For SnS2 (Fd-3m), the biaxial strain in the (001) plane is sought that brings the mean nearest-neighbour distance to 2.6015 Å, within 0.0010 Å, using PBE calculations in VASP. The accessible settings are limited to 0, +0.75, +1.5 and +2.25 %.

A first calculation at +0.75 % returns 2.5957 Å. One run cannot show the direction for a value below the target. A run at 0 % is added and gives 2.6019 Å. The result lies close enough to 2.6015 Å, within the tolerance, and the search is complete. Interpolating between the runs places exactly 2.6015 Å at about +0.048 %.